To find which of 9 crystals that contain tungsten reaches a formation energy of −0.81 eV/atom within 0.01 eV/atom, the formation energy is calculated for one candidate after another with PBE+D3(BJ) in VASP 6.6.1. Previously calculated volume per atom for each candidate:

| candidate | volume per atom (Å³) |
|---|---|
| NbW2MoSe8 (Imm2) | 20.047 |
| NbWS4 (P-6m2) | 17.984 |
| WMoSe4 (P-6m2) | 19.804 |
| WMoTe4 (P-6m2) | 24.204 |
| W2SeS3 (P2/m) | 18.031 |
| TaW3Te2S6 (P-6m2) | 19.253 |
| W3MoSe3S5 (Cm) | 18.299 |
| WMoS4 (P-6m2) | 17.341 |
| ReW2MoS8 (P-6m2) | 17.252 |

In earlier results for crystals that contain tungsten, the formation energy is mostly higher when the volume per atom is larger. This is used to choose the next candidate.

The search starts with TaW3Te2S6, which gives −0.74 eV/atom. The value is above the target, so W3MoSe3S5 comes next. Its volume per atom, 18.299 Å³, is smaller, and its result is −0.81 eV/atom. This meets the target: W3MoSe3S5, with −0.81 eV/atom.